Searching among crystals that contain germanium for a target maximum zone-centre phonon frequency without LO shift

Calculations with r2SCAN in VASP 6.6.1 are used, one candidate at a time, to find which of 10 crystals that contain germanium has a maximum zone-centre phonon frequency without LO shift of 601 cm⁻¹ to within 10 cm⁻¹. The table below lists the mean nearest-neighbour distance of each candidate, taken from earlier calculations.

```
candidate	structure	mean nearest-neighbour distance (Å)
Si7GeC8	F-43m	1.8892
Si7Ge	I-42m	2.3599
Si3Ge	P3m1	2.3705
Si3Ge2Sn	P3m1	2.4099
Si3Ge	Fmm2	2.3620
TiPtGe	half-Heusler	2.5760
WSiGe	P3_212	2.6069
Mg2Ge	antifluorite	2.7519
TiGe	rock salt	2.5881
Co3IrSi3Ge	R3	2.3413
```

As earlier results for crystals that contain germanium show, those with a larger mean nearest-neighbour distance tend to have a lower maximum zone-centre phonon frequency without LO shift, which serves as a guide in choosing candidates.

A first calculation for WSiGe yields 361 cm⁻¹.

With the value too low, Co3IrSi3Ge follows, having a smaller mean nearest-neighbour distance of 2.3413 Å. It gives 410 cm⁻¹.

To bring the value up, the next candidate is Si7GeC8, whose mean nearest-neighbour distance is smaller at 1.8892 Å. The result is 839 cm⁻¹.

After three runs, the search ends without a match. Going by the results so far and the rule that guided the search, the wanted crystal should have a mean nearest-neighbour distance between 1.8892 Å and 2.3413 Å, yet none of the untried candidates falls in that range. The closest result was that of Co3IrSi3Ge, with 410 cm⁻¹.